My target is a density of 4.602 g/cm³ for ScAlGaInAs4 (Pm), with a tolerance of 0.007 g/cm³. I vary the pressure and calculate each setting with PBEsol in VASP 6.6.1. Runs are possible only at 0, 0.5, 1 and 2 GPa, so the answer has to come from these settings.

At 0 GPa I get 4.553 g/cm³. The value so far was too low. Since pressure raises the density, I moved to 0.5 GPa, on the side this points to, and obtained 4.588 g/cm³. I kept going in the same direction, to 2 GPa, since the last step was not large enough. This gave 4.692 g/cm³. Between 0.5 GPa and 2 GPa the value must pass the target, so I calculated at 1 GPa next and got 4.624 g/cm³. The search stops here without success. Between the neighbouring settings 0.5 GPa and 1 GPa, the result passes the target of 4.602 g/cm³, but neither of them comes within the tolerance. Of the two, 0.5 GPa is closer, giving 4.588 g/cm³. Linear interpolation between their results puts the target at about 0.69 GPa.